Using PBE in VASP, we look for the pressure that brings the lattice parameter c of CaBiI (Fmmm) to 11.36 Å, within 0.03 Å. We're limited here, because the only settings available for a run are 0, 2, 4 and 6 GPa.

The first run is at 4 GPa, and it comes out at 11.51 Å. What we have so far is too high. Physics helps here: pressure usually shortens the lattice parameters. Following that, the next setting is 6 GPa, and it gives 11.34 Å. That result is within the tolerance, and the search ends. Between the runs, an interpolation puts the exact value of 11.36 Å at about 5.76 GPa.